We search 12 films that contain gadolinium for one with an ionisation energy of 3.29 eV to within 0.20 eV, running PBEsol calculations in VASP 6.6.1 one candidate at a time. The table below lists the mean nearest-neighbour distance for every candidate, taken from earlier calculations.

| candidate | crystal structure | film | mean nearest-neighbour distance (Å) |
|---|---|---|---|
| KGdO2(11-20) | R-3m | 5.2 Å | 2.3454 |
| LaGdO3(11-20) | P3m1 | 7.6 Å | 2.2305 |
| GdY2N3(11-20) | P-3m1 | 6.9 Å | 2.2215 |
| KGdS2(11-20) | R-3m | 8.1 Å | 2.7538 |
| GdCl3(0001) | P6_3/m | 6.1 Å | 2.6800 |
| RbGdSe2(11-20) | R-3m | 8.4 Å | 2.9178 |
| Gd2SO2(0001) | – | 12 Å, S at the surface | 2.4384 |
| Gd2O3(0001) | R-3c | 7.5 Å | 2.1824 |
| NaGdSeS(11-20) | R3m | 6.1 Å | 2.7254 |
| GdN(110) | rock salt | 7.0 Å | 2.2363 |
| RbGdS2(11-20) | R-3m | 4.1 Å | 2.7685 |
| Gd2SeO2(11-20) | P-3m1 | 7.7 Å | 2.3380 |

Earlier results for films that contain gadolinium show that those with a larger mean nearest-neighbour distance mostly have a higher ionisation energy. We use this to guide the choice.

We start with GdCl3(0001), whose ionisation energy comes out as 6.96 eV.

With the result above the target, the next choice is Gd2O3(0001), which has a smaller mean nearest-neighbour distance of 2.1824 Å. Its result is 3.28 eV.

That lies close enough to 3.29 eV, so this is the crystal the search was meant to find.